## Finding the pressure that gives CdSiSbN (P3m1) the wanted mean nearest-neighbour distance

We look for the pressure that gives CdSiSbN (P3m1) a mean nearest-neighbour distance of 2.0921 Å, within 0.0005 Å. Each run is an LAK calculation in VASP. Pick the setting from this list: 0, 0.5, 1 and 1.5 GPa. Other values cannot be run.

First we calculate at 1.5 GPa. This gives 2.0825 Å.

The current value is too low. Because pressure usually brings the atoms closer together, the next setting is 0.5 GPa. This run gives 2.0890 Å.

A linear estimate from the last two runs gives about 0.02 GPa. The nearest setting available is 0 GPa. There we get 2.0924 Å.

The result is within the tolerance. The search is done.